The aim is to find, among 10 crystals of three elements, one with a formation energy of -2.034 eV/atom (tolerance 0.060 eV/atom). Candidates are calculated one by one using PBE+D3 in SIESTA.

Earlier calculations give the following values of volume per atom for the candidates:

```
candidate  structure  volume per atom (Å³)
MgZn4Se5         R3m                  23.9
Sr5CdO6         Pmmm                  16.4
GaInS2         P-6m2                  24.5
BaSrO4          Pmmn                  15.6
H4BrN          P-43m                  10.4
LiAgF2        Pmn2_1                  13.4
Al3InAs4       P-43m                  24.8
Ga3InSb4        Amm2                  31.3
Al3As2P       Cmc2_1                  22.6
La2Be3P4       P-6m2                  21.8
```

For crystals of three elements, earlier results link a larger volume per atom to a higher formation energy in most cases, so candidates were chosen with this in mind. The first candidate is Al3InAs4, with a formation energy of -0.437 eV/atom. With the result too high, the next choice is LiAgF2, which has a smaller volume per atom (13.4 Å³). The calculation gives -2.034 eV/atom. The result lies within the tolerance, which makes this the crystal being looked for.